**Search among films that contain tin for a target surface energy**

Candidates are taken from 15 films that contain tin and calculated one by one with GPAW at the PBE level, until one has a surface energy within 0.040 J/m² of 0.230 J/m². The table lists the mean nearest-neighbour distance of every candidate, taken from earlier calculations.

| candidate | crystal structure | film | mean nearest-neighbour distance (Å) |
|---|---|---|---|
| GeSnTeS(010) | Cm | 8.4 Å | 2.620 |
| SnGeSiC(11-20) | R3m | 7.5 Å | 2.065 |
| ZnSnN2(11-20) | R3m | 5.1 Å | 1.979 |
| SnS2(001) | Fd-3m | 13.2 Å | 2.556 |
| ScSnSe2I(100) | I-4m2 | 9.0 Å | 2.666 |
| Cu3Sn(100) | Pmmn | 6.5 Å | 2.650 |
| Rb2SnBr6(111) | Fm-3m | 19.1 Å | 2.902 |
| SiSn(100) | I-4m2 | 13.4 Å | 2.754 |
| Si2GeSnC2(11-20) | P3m1 | 3.5 Å | 1.936 |
| Ge4SnC(11-20) | P3m1 | 3.9 Å | 2.245 |
| Ti2SiSn(100) | Pmn2_1 | 3.8 Å | 2.626 |
| Cd2SnF6(100) | I4/mmm | 7.9 Å | 2.283 |
| SnPbTe3(11-20) | R3m | 6.5 Å | 2.885 |
| BaSn(001) | Cmcm | 14.2 Å | 3.302 |
| Ge2SnN4(010) | P2_1/m | 4.8 Å | 1.858 |

The choice of the next candidate follows a trend seen in earlier results for films that contain tin: a larger mean nearest-neighbour distance mostly comes with a lower surface energy.

First calculated: ZnSnN2(11-20), with a surface energy of 1.230 J/m². Since the value is above the target, SnPbTe3(11-20) is chosen for its larger mean nearest-neighbour distance (2.885 Å). Result: 0.221 J/m². This is the crystal being searched for, and the search ends.